Tuning the lattice parameter c of Ni2SeS (P-6m2) by pressure

To establish the pressure at which the lattice parameter c of Ni2SeS (P-6m2) equaled 5.33 Å to within 0.01 Å, a series of PET-MAD-S 1.6 calculations was run in UPET. Only the settings 0, 1.5, 3 and 4.5 GPa were available for the calculations.

At 0 GPa, the initial run resulted in 5.36 Å. The next step followed from the fact that pressure usually shortens the lattice parameters. Given that the value so far was too high, 3 GPa was evaluated and produced 5.31 Å.

Drawing a straight line through the last two points gave an estimate of about 1.8 GPa. The nearest available setting was 1.5 GPa, which gave 5.33 Å. With this value within the tolerance, the search ended.